The question is which of 13 crystals that contain aluminium has a minimum direct gap of 1.882 eV, within 0.200 eV. The minimum direct gap is calculated with HSE06@PBE in GPAW, one candidate at a time. The calculations used structures relaxed earlier with PBE. For each candidate, the mean atomic mass is already known. It is given below.

```
candidate    structure  mean atomic mass (u)
Al2SiO5           C2/c                 20.26
Al5GaAs6            Cm                 54.51
Al5GaSb4AsP         Pm                 66.46
Al5InN6             R3                 27.81
Al5InN6           P31m                 27.81
AlInS3            R-3c                 47.60
Al3BAs2P2         Pmm2                 37.94
Al3BiO6             R3                 38.59
La2LuAl3O9        Cmmm                 45.18
Al2InP3           Imm2                 43.62
ZnAl4CdO8        F-43m                 29.55
Al2SiO5           Pnma                 20.26
Al2GaP2N         I-4m2                 33.27
```

Among crystals that contain aluminium, a higher mean atomic mass mostly goes with a smaller minimum direct gap. Earlier results show this. The search uses it as a guide.

The first calculation is for ZnAl4CdO8. The result is 4.747 eV. Too high. The next pick is AlInS3, whose mean atomic mass is higher, at 47.60 u. It gives 2.010 eV. This is the crystal looked for. The search concludes.